## Finding the share of O replaced by Se that gives AuPO4 (C2/c) a chosen lattice parameter c

For AuPO4 (C2/c), I searched for the share of O replaced by Se that gives a lattice parameter c of 7.688 Å within 0.003 Å, using calculations with r2SCAN in the unnamed code. Runs were possible only at 0, 4.17, 6.25 and 12.5 %, so I had to choose from these values.

The first calculation was at 4.17 %, and the result was 7.695 Å.

The first result was too high. To see which direction would bring it down, I also calculated at 6.25 % and got 7.682 Å. Neither 4.17 % nor 6.25 % gives a result within the tolerance of the target, although the target of 7.688 Å lies between their results and the two settings are neighbours. The best I could get was 7.682 Å with 6.25 %. A straight line between the two results reaches the target at roughly 5.3 %.